Which of 15 sheets that contain platinum has a band gap of 0.820 eV, within 0.050 eV? The band gap is calculated for one candidate at a time with PBE+D3(BJ) in VASP.

Previously calculated mean nearest-neighbour distance for each candidate:

```
candidate,form,mean nearest-neighbour distance (Å)
NiPtO4,single layer,1.928
ZrPtTeSe3,single layer,2.586
HfPtTeSe3,single layer,2.589
Pt3Te2Se4,single layer,2.579
PdPtS4,single layer,2.386
PtTeS,3 layers,2.553
HfPtS4,3 layers,2.431
Pt2Sn2SeS7,2 layers,2.458
Pt2TeS,"parallel, S over Pt",2.466
PtSnSe3S,single layer,2.502
HfPtTe2S2,single layer,2.531
HfPtTe2Se2,2 layers,2.614
PtPBr,2 layers,2.479
Pt2SnSe5S,2 layers,2.505
TiPt2Se4S2,2 layers,2.440
```

Trend from earlier results, limited to sheets that contain platinum: larger mean nearest-neighbour distance, mostly smaller band gap. Candidates are picked accordingly.

The first candidate is ZrPtTeSe3, with a calculated band gap of 0.000 eV. The value is below the target, so PdPtS4 comes next. Its mean nearest-neighbour distance, 2.386 Å, is smaller, and its result is 1.168 eV. A straight line through the last two results puts the target at a mean nearest-neighbour distance of about 2.446 Å. Of the remaining candidates, TiPt2Se4S2 comes nearest, with 2.440 Å. It gives 0.332 eV. A linear estimate from the last two results gives a mean nearest-neighbour distance of about 2.408 Å. The closest remaining candidate is HfPtS4 (2.431 Å), which yields 0.850 eV. The target value 0.820 eV is met by this crystal, and the search stops.